Target for this search: a band gap of 1.163 eV, within 0.200 eV, among 15 crystals that contain aluminium. The candidates are calculated one by one with LDA in SIESTA. Prior to these calculations, all structures had been relaxed using PBEsol. The mean atomic mass of each candidate, known beforehand, is given in the table below.

| candidate | structure | mean atomic mass (u) |
|---|---|---|
| TaAl2Ni | I4/mmm | 73.40 |
| Al2CuAu | P2_1/m | 78.62 |
| Al2SbP | P-4m2 | 51.67 |
| Al3InN4 | R-3m | 31.47 |
| ScAl3O6 | R3 | 22.19 |
| Al2AsP | R3m | 39.96 |
| AlNi2AuSb2 | R3m | 97.48 |
| Al2O3 | R3m | 20.39 |
| AlGaCo2Cu2Ru2 | P4mm | 67.98 |
| AlInAsP | Pmm2 | 61.92 |
| AlCuIr | P3m1 | 94.25 |
| TaAl2Cu | I4/mmm | 74.61 |
| AlBO3 | R-3c | 17.16 |
| AlFe2Co | P4/mmm | 49.40 |
| ScAlN2 | Pna2_1 | 24.99 |

In earlier work on crystals that contain aluminium, crystals with a higher mean atomic mass have mostly shown a smaller band gap. The next candidate is chosen with this in mind.

For AlCuIr, the first candidate, the calculation gave 0.000 eV.

The value lies below the target. The next calculation was for Al2CuAu, which has a lower mean atomic mass (78.62 u), and the result was 0.000 eV.

Too low. Following the rule of thumb, AlInAsP was chosen next for its lower mean atomic mass of 61.92 u, and it gave 0.805 eV.

Drawing a straight line through the previous two results pointed to a mean atomic mass of about 54.49 u. Among those left, Al2SbP (51.67 u) was closest. Its result was 0.527 eV.

The result for Al2SbP moved away from the target, contrary to the rule of thumb. The mean atomic mass is evidently not the sole factor. The search continues. As the value is too low, the search moved to a lower mean atomic mass, choosing Al2AsP (39.96 u). The calculation gave 1.286 eV.

The result matches the target of 1.163 eV, so this is the crystal that was looked for. The search took five runs.